We look for the biaxial strain in the (0001) plane at which MoSe2 (P6_3/mmc) has a density of 7.04 g/cm³. A deviation of up to 0.02 g/cm³ is accepted. Each run is an LDA calculation with Quantum ESPRESSO. Runs can be done at -2, -1, 0, +1 and +2 % and nowhere else. Any answer has to come from one of these settings.

The first run, at 0 %, gives 7.27 g/cm³. So far the result is too high. From physics, stretching a crystal usually lowers its density. The next setting is chosen on the side this points to. +1 % gives 7.16 g/cm³. Drawing a straight line through the last two results gives about +2.1 %. The next run is at +2 %, the nearest option. The result is 7.05 g/cm³. This matches 7.04 g/cm³ within the tolerance. No further runs are needed.